The band gap should be 4.05 eV, within 0.10 eV. Candidates: 8 crystals that contain fluorine, calculated in turn with DSH in VASP. The calculations used structures previously relaxed with r2SCAN.

Known mean atomic mass of each candidate:

```
candidate  structure  mean atomic mass (u)
CaHgF4        P4/nmm                  52.8
CaF2        fluorite                  26.0
HgF2        fluorite                  79.5
K3TeF          Pm-3m                  52.8
CaHgF4        P4/mmm                  52.8
Cs3TeF         Pm-3m                 109.1
Na3TeF         Pm-3m                  43.1
Rb3TeF         Pm-3m                  80.6
```

The choice of candidates follows a trend seen earlier for crystals that contain fluorine. Those with a higher mean atomic mass mostly have a smaller band gap. The first candidate is CaF2. Its band gap comes out as 12.89 eV. The result is too high. Moving to a higher mean atomic mass, Cs3TeF at 109.1 u gives 3.84 eV. Too low. HgF2, whose mean atomic mass is 79.5 u, is lower in mean atomic mass and gives 4.67 eV. To bring the value down, Rb3TeF is chosen for its higher mean atomic mass (80.6 u). Result: 3.99 eV. This crystal meets the target within the tolerance. The search stops here.